## Target lattice parameter a within crystals of the CsCl type

Among 13 crystals of the CsCl type, the search looks for a lattice parameter a of 3.00 Å, within 0.04 Å. Each candidate is calculated in turn with PBE in ABINIT 10.8.3.

The table gives the known mean atomic mass for every candidate.

```json
[
  {"candidate": "GaNi", "mean atomic mass (u)": 64.21},
  {"candidate": "ZnCu", "mean atomic mass (u)": 64.46},
  {"candidate": "GaCo", "mean atomic mass (u)": 64.33},
  {"candidate": "AlCu", "mean atomic mass (u)": 45.26},
  {"candidate": "BeNi", "mean atomic mass (u)": 33.85},
  {"candidate": "NbRu", "mean atomic mass (u)": 96.99},
  {"candidate": "CsBr", "mean atomic mass (u)": 106.41},
  {"candidate": "TiZn", "mean atomic mass (u)": 56.62},
  {"candidate": "ZnAg", "mean atomic mass (u)": 86.62},
  {"candidate": "RuSi", "mean atomic mass (u)": 64.58},
  {"candidate": "CaIn", "mean atomic mass (u)": 77.45},
  {"candidate": "ZnAu", "mean atomic mass (u)": 131.18},
  {"candidate": "TaMo", "mean atomic mass (u)": 138.45}
]
```

Earlier results show a pattern for crystals of the CsCl type. Those with a higher mean atomic mass mostly also have a larger lattice parameter a, which guides the next pick.

TiZn is run first and yields 3.15 Å. That is too high, so a crystal with a lower mean atomic mass is next: AlCu, at 45.26 u. It gives 2.99 Å. This is the crystal the search was for, and no further candidate is checked.